For Mo2Se3S (P3m1), the biaxial strain in the (0001) plane is varied until the minimum direct gap is 1.45 eV within 0.03 eV. All runs use rev-vdW-DF2 in VASP 6.6.1. No settings other than -3, -1.5, 0, +1.5 and +3 % are available for runs.

At -1.5 % the result is 1.32 eV. Too low. With one run the direction is unknown, so a second run is made at 0 %: 1.15 eV. The last two runs, joined by a straight line, put the target at about -2.6 %. The run at -3 %, nearest available, gives 1.46 eV. This meets the target within the tolerance. The search ends after three runs.

The runs, in the order in which they were carried out, are as follows.

| strain (%) | minimum direct gap (eV) |
|---|---|
| -1.5 | 1.32 |
| 0 | 1.15 |
| -3 | 1.46 |